# Searching among crystals of three elements for a target effective electron mass

The task is to find, among 12 crystals of three elements, a crystal with an effective electron mass of 0.31 mₑ, within 0.04 mₑ. Candidates are calculated one after another with LDA in CP2K 2026.2. All structures were first relaxed with r2SCAN, and the calculations were then performed on them. The minimum direct gap of each candidate is known from earlier calculations and is listed in the following table.

```
candidate	structure	minimum direct gap (eV)
GaInP2	P-4m2	0.7
ScIn3N4	Pm	0.7
Sc5B2N7	R3m	1.9
TiSnO3	Amm2	1.9
ScIn5N6	P3m1	0.3
MgCdO2	P4/nmm	1.4
GeSn5N8	F-43m	0.5
Cd5Se2S3	Cm	0.5
ScInO3	R-3	3.3
GaAlP2	Cm	1.5
Sc5AlN6	R32	1.6
Cd5SeS4	Imm2	0.6
```

Among crystals of three elements, a larger minimum direct gap has mostly been found together with a larger effective electron mass in earlier results. The search makes use of this. The search opens with ScIn3N4. Its effective electron mass is 0.14 mₑ. Since the value lies below the target, MgCdO2 follows, with its larger minimum direct gap of 1.4 eV. It yields 0.21 mₑ. Too low. We move to a larger minimum direct gap and take GaAlP2, whose minimum direct gap is 1.5 eV. The result is 0.30 mₑ. Since this is within the tolerance, this crystal is the one that was looked for.